We search for the share of Ba replaced by Sr that brings the lattice parameter a of BaO (NiAs type) to 3.7366 Å within 0.0100 Å, using mBEEF in VASP 6.6.1. The setup permits calculations at 0, 33.3, 66.7, 83.3 and 100 % and at no other settings.

A first calculation at 66.7 % returns 3.6618 Å.

The value falls short of the target. A single run gives no direction, so we try 0 % next and get 3.8022 Å.

A straight line through the last two runs reaches the target at about 31 %. The nearest available setting is 33.3 %, which gives 3.7404 Å.

That result meets the tolerance, and the search ends after three runs.